Which of 16 crystals that contain cadmium has a bulk modulus of 22 GPa, to within 4 GPa? The bulk modulus is calculated for one candidate at a time, with MACE-MPA-0 in MACE. For each candidate the formation energy is known from earlier work, and the values are shown below.

| candidate | structure | formation energy (eV/atom) |
|---|---|---|
| YCdBrO2 | P2_1/m | −2.26 |
| CdPb6Se7 | R-3m | −0.56 |
| CdCu2SnO4 | P-3m1 | −0.96 |
| Cd2Ag3BiO6 | C2/m | −0.83 |
| Ti3Cd2Ni3Si | Amm2 | −0.31 |
| RbCd3HgAs3 | Pmm2 | −0.18 |
| Cd2Hg2SeS3 | R3m | −0.39 |
| CaCdAsBr | P-6m2 | −0.97 |
| AlInCdO4 | Imma | −2.06 |
| MgZnCd2Se4 | Pm | −0.80 |
| MgCdGe2As4 | I-4 | −0.18 |
| Cd4B3SbO10 | Cm | −1.83 |
| Mg9ZnCd2O12 | C2/m | −2.40 |
| Mg2ZnCd2CuO6 | Cm | −1.62 |
| MgAl3GaCdO8 | R3m | −2.63 |
| LiCdAgSiS4 | I-4 | −0.72 |

To guide the choice, we rely on earlier results for crystals that contain cadmium: where the formation energy is higher, the bulk modulus is mostly lower.

1. First, CdPb6Se7 is calculated, giving a bulk modulus of 45 GPa.
2. To bring the value down, we pick a crystal with a higher formation energy: RbCd3HgAs3, at −0.18 eV/atom. This gives 22 GPa.

This crystal meets the requirement, so no further candidates need to be checked.